## Tuning the density of BaSe (rock salt) by share of Ba replaced by Pb

The aim is to determine at which share of Ba replaced by Pb the density of BaSe (rock salt) reaches 5.16 g/cm³, within 0.10 g/cm³. This is addressed with calculations at the PBE level in VASP 6.6.1. Calculations are available only at 0, 25, 50, 75 and 100 %.

Initially, a run is made at 25 %. It returns 5.50 g/cm³.
The value is too high, and one run alone does not indicate the direction of change. A second run at 75 % is therefore made, giving 7.00 g/cm³.
As the last step increased the deviation from the target, the direction is reversed. The calculation at 0 % yields 4.87 g/cm³.
No available setting meets the target. The results for the adjacent settings 0 % and 25 % bracket 5.16 g/cm³, yet both fall outside the tolerance. The nearest result is that of 0 %, namely 4.87 g/cm³, and a straight line between the two results reaches the target at roughly 12 %.